To find where the density of SrBi2O6 (P-31m) equals 6.94 g/cm³ within 0.03 g/cm³, we vary the pressure and calculate each setting with HSE06 in VASP 6.6.1. We compute this quantity only at 0, 2.5, 5 and 7.5 GPa.

We start at 7.5 GPa and obtain 7.55 g/cm³. So far the value is too high. The known trend that pressure raises the density points toward 5 GPa, and the run there produces 7.36 g/cm³. A straight line through the last two runs reaches the target at about -0.5 GPa. The nearest available setting, 0 GPa, gives 6.94 g/cm³. This result lies within the tolerance, and the search ends.